Using LDA in Quantum ESPRESSO, we calculate the work function of 9 films that contain oxygen one by one until a value of 4.77 eV, within 0.07 eV, is found. Values of mean nearest-neighbour distance for all candidates, known from earlier calculations, are collected in the table below.

| candidate | crystal structure | film | mean nearest-neighbour distance (Å) |
|---|---|---|---|
| MgZn2O3(100) | C2/m | 4.5 Å | 2.046 |
| WO2(100) | rutile | 12.3 Å | 1.930 |
| Mg3Cu2O5(110) | – | 8 Å, Cu at the surface | 1.866 |
| MgCuO2(001) | I4_1/amd | 6.8 Å | 1.994 |
| CdNi2O3(110) | – | 9 Å, Cd at the surface | 1.951 |
| Sr2CuO4(001) | I4/mmm | 18.1 Å | 2.053 |
| Mg3Ni2O5(110) | – | 8 Å, Ni at the surface | 1.849 |
| BaSrCuO3(010) | Imm2 | 6.0 Å | 2.100 |
| CoHgPd2O4(100) | C2/m | 17.7 Å | 1.934 |

Among films that contain oxygen, a larger mean nearest-neighbour distance mostly goes with a smaller work function, according to earlier results. The search uses this trend. We start with WO2(100), which gives 6.21 eV. The value is too high. We therefore turn to Sr2CuO4(001), whose mean nearest-neighbour distance is larger at 2.053 Å, and obtain 4.11 eV. A straight line through the last two results puts the target at a mean nearest-neighbour distance of about 2.014 Å. Of the remaining candidates, MgCuO2(001) comes nearest (1.994 Å), and it gives 4.77 eV. This crystal is therefore the one sought, found after three runs.